Among 13 crystals of space group P6_3/mmc, we look for a maximum atomic spin moment of 3.0 μB, within 0.1 μB, by computing one candidate at a time with PBE+U in VASP 6.6.1. We list the volume per atom of all candidates, taken from earlier calculations, in the table below.

| candidate | volume per atom (Å³) |
|---|---|
| CrGaNi2O5 | 11.08 |
| Cs3MnFe2F9 | 17.26 |
| GdHfMn4 | 15.66 |
| MnHgO2 | 14.54 |
| Mg4CrInO7 | 12.25 |
| Rb3FeCo2F9 | 15.54 |
| Sr3Mn2RuO9 | 12.46 |
| Rb3Mn2FeF9 | 16.40 |
| CaEu2Al3Ge3 | 24.12 |
| BaSr3V2O9 | 15.86 |
| Eu2OsRe3 | 19.23 |
| Ba3Fe2MoO9 | 13.78 |
| EuRu2Ge | 18.37 |

For crystals of space group P6_3/mmc, a larger volume per atom mostly goes with a larger maximum atomic spin moment in earlier results. We use this trend to choose the next candidate. We start with Rb3FeCo2F9 and obtain a maximum atomic spin moment of 3.8 μB. The result lies above the target, which points to MnHgO2 with its smaller volume per atom of 14.54 Å³. It yields 3.6 μB. A straight line through the last two results puts the target at a volume per atom of about 11.54 Å³. Of the remaining candidates, CrGaNi2O5 comes closest (11.08 Å³) and gives 3.0 μB. With this result inside the tolerance, the search identifies this crystal and concludes after three runs.